Determination of the biaxial strain in the (0001) plane at which Li2TaNbO6 (R-3) attains a target band gap

The biaxial strain in the (0001) plane at which the band gap of Li2TaNbO6 (R-3) reaches 2.794 eV, within 0.005 eV, was sought by calculations at the PW91 level with SIESTA 5.4.2. The calculations were based on structures relaxed in advance with PBEsol. No runs can be carried out except at -2.4, -1.2, 0, +1.2 and +2.4 %.

A first calculation was made at 0 %, yielding 2.780 eV.

With the value below the target and only one run available, a second point was required. At -2.4 %, 2.820 eV was obtained.

The last two results, joined by a straight line, place the target at about -0.8 %. At -1.2 %, the nearest setting available, 2.807 eV was obtained.

The target of 2.794 eV is bracketed by the results for -1.2 % and 0 %, two neighbouring settings, yet it is not met within the tolerance by either. Of the two, -1.2 % comes closest, with 2.807 eV. If a straight line is drawn between the results, the target is reached at about -0.6 %.